Dependence of the strain normal to the plane of Hf3Ge3N8 (P-6) on the biaxial strain in the (0001) plane

This section describes how I searched for the biaxial strain in the (0001) plane at which the strain normal to the plane of Hf3Ge3N8 (P-6) equals −0.6 % within 0.1 %, with calculations at the PBEsol level in Quantum ESPRESSO 7.5. Only -2, -1, +1 and +2 % can be used as settings.

The first run, at −1 %, gives 0.6 %.

The value so far is too high. Since a crystal that is stretched in a plane usually gets thinner across it, I moved to +1 %, which gave −0.6 %.

That is close enough to the target of −0.6 %, and no further runs were needed.